At which pressure does the density of ZrTaSiC (R3m) reach 9.3 g/cm³, within 0.1 g/cm³? We answer this with PBE calculations in VASP 6.6.1. The calculations are limited to a fixed set of settings, namely 0, 4, 8 and 16 GPa.

The first run, at 0 GPa, gives 8.6 g/cm³. It is well established that pressure raises the density. With the current value too low, the sensible next choice is 8 GPa, and it yields 8.9 g/cm³. From a linear estimate based on the last two runs, the target lies at about 18.7 GPa. Running at 16 GPa, the nearest available setting, yields 9.3 g/cm³. Since this lies within the tolerance, no further runs are needed.

The table below lists all of these runs in the order in which they were made.

| pressure (GPa) | density (g/cm³) |
|---|---|
| 0 | 8.6 |
| 8 | 8.9 |
| 16 | 9.3 |